Which of 11 crystals that contain tungsten has a formation energy of -0.76 eV/atom, within 0.03 eV/atom? The formation energy is calculated for one candidate at a time with PBE+D3(BJ) in GPAW. Each candidate's mean atomic mass is available beforehand and is shown below.

| candidate | structure | mean atomic mass (u) |
|---|---|---|
| W3MoS8 | Cm | 75 |
| Cu2WSe2S2 | Fmm2 | 76 |
| NbW3Te2Se6 | Pm | 114 |
| W3MoSe4S4 | Pm | 91 |
| W3MoSe4S4 | P-6m2 | 91 |
| Nb3WSe4S4 | Cm | 76 |
| TiW2MoS8 | Pmm2 | 64 |
| Re2WMoTe8 | Pm | 139 |
| ReWSe4 | P2_1/m | 114 |
| Ta2W2O11 | R-3m | 60 |
| NbW2Se2S4 | Cm | 83 |

Earlier results for crystals that contain tungsten show a tendency for the formation energy to be higher when the mean atomic mass is higher. This is used to guide the selection. For NbW2Se2S4, the first candidate, the formation energy comes out as -0.91 eV/atom. Since the result is too low, the next candidate should have a higher mean atomic mass. We choose W3MoSe4S4 (Pm), with 91 u, and obtain -0.78 eV/atom. This value agrees with the target of -0.76 eV/atom within the tolerance, so this crystal is the one looked for.